## V4Zn5 (I4/mmm): setting the volume per atom by biaxial strain in the (001) plane

The question is which biaxial strain in the (001) plane brings the volume per atom of V4Zn5 (I4/mmm) to 13.55 Å³, within 0.01 Å³. Calculations with PBEsol in GPAW answer it. The set of possible settings is limited to -1.6, -0.8, 0, +0.8 and +1.6 %.

At 0 %, the first result is 13.39 Å³.
The value so far is too low. It is known that stretching a crystal usually gives it more volume. This points to +1.6 %. The run there gave 13.55 Å³.
This is close enough to 13.55 Å³. The search is complete.